Our goal is an effective hole mass of 0.738 mₑ for W4Se7S (Cm), within 0.004 mₑ, and the setting we can change is the biaxial strain in the (001) plane. We find it by running PBE+D3(BJ) calculations in VASP 6.6.1. The settings available to us are limited to -3, -2, -1 and 0 %, so the search has to stay within these values.

Our first calculation is at -2 %, and the result is 0.767 mₑ. So far the value is too high. To learn which way to move, we need a second point, and we take it at 0 %. The result is 0.819 mₑ. The last two runs define a straight line, and that line reaches the target near -3.1 %. The closest setting on offer is -3 %. It gives 0.737 mₑ. This is close enough to the target of 0.738 mₑ, so the search ends after three runs.